## Which pressure gives AlB5N6 (Cm) the wanted minimum direct gap

To find the pressure at which the minimum direct gap of AlB5N6 (Cm) is 5.79 eV, within 0.01 eV, I ran a series of calculations with PW91 in SIESTA 5.4.2. The crystal structures themselves had been relaxed beforehand with LDA. The settings open to us are 0, 4, 8 and 16 GPa, and no other values can be run.

My starting point was 0 GPa, and the result there was 5.68 eV.

With the first run at the very end of the range and its value too low, there was just one direction left to go. 8 GPa came next and gave 5.74 eV.

From a linear estimate based on the last two runs, the target should lie near 14.7 GPa, so I went to the nearest available setting, 16 GPa, and got 5.79 eV.

Since this lies within the tolerance, the search was complete after three runs.